Which biaxial strain in the (001) plane gives ZnO (zinc blende) the wanted phonon-limited electron mobility at 300 K in the strained plane

This entry searches for the biaxial strain in the (001) plane at which ZnO (zinc blende) has a phonon-limited electron mobility at 300 K in the strained plane of 298.04 cm²/(V s), within 0.80 cm²/(V s). All runs use PBEsol in Quantum ESPRESSO. For the mobility, the bands were fitted to HSE06 in VASP, and the electron–phonon couplings come from a GGA in Quantum ESPRESSO. Runs are available only at -2, -1, 0, +1 and +2 %.

The search starts at 0 %. The result is 312.61 cm²/(V s). That is too high. One run does not show which way to go. A second run is made at -1 %. It gives 306.87 cm²/(V s). By a straight line through the last two results, the target lies near -2.5 %. So the next run is at -2 %. It gives 297.84 cm²/(V s). That is close enough to 298.04 cm²/(V s). Search done after three runs.

For reference, the table repeats all runs in the order they were carried out.

| strain (%) | phonon-limited electron mobility at 300 K in the strained plane (cm²/(V s)) |
|---|---|
| 0 | 312.61 |
| -1 | 306.87 |
| -2 | 297.84 |